**Searching crystals of three elements for a wanted minimum optical phonon frequency**

The task is to find, among 10 crystals of three elements, one with a minimum optical phonon frequency of 46 cm⁻¹ within 5 cm⁻¹. Each candidate is calculated in turn with PET-OMat-S in UPET 0.3.1. For each candidate, earlier calculations provide the bulk modulus:

| candidate | bulk modulus (GPa) |
|---|---|
| FeCo2Si (Heusler) | 185.48 |
| Zr3HfCu2 (P2/m) | 104.65 |
| TaNbC2 (P4/mmm) | 300.87 |
| MgIn3Pt2 (R3m) | 84.09 |
| HfTiSi4 (Amm2) | 127.53 |
| Mg4HgTe5 (I-4) | 33.14 |
| Cu2AgSn (Ama2) | 91.38 |
| SiSnC (C2/m) | 103.65 |
| NiRuSi2 (P4mm) | 195.12 |
| Hf3TaC4 (R-3m) | 248.77 |

Among crystals of three elements, a higher bulk modulus has mostly gone with a higher minimum optical phonon frequency in earlier results, so the search uses this as a guide. The first candidate is Hf3TaC4, with a minimum optical phonon frequency of 90 cm⁻¹. To bring the value down, FeCo2Si is taken next, since its bulk modulus is lower (185.48 GPa). The result is 211 cm⁻¹. Contrary to expectation, the value for FeCo2Si lies further from the target. Clearly more than bulk modulus matters, so the search goes on. Since the value is too high, the search moves to a lower bulk modulus. The choice is Mg4HgTe5 (33.14 GPa), which gives 35 cm⁻¹. To bring the value up, MgIn3Pt2 is taken next, since its bulk modulus is higher (84.09 GPa). The result is 48 cm⁻¹. Since this result meets the target within the tolerance, this crystal is the answer.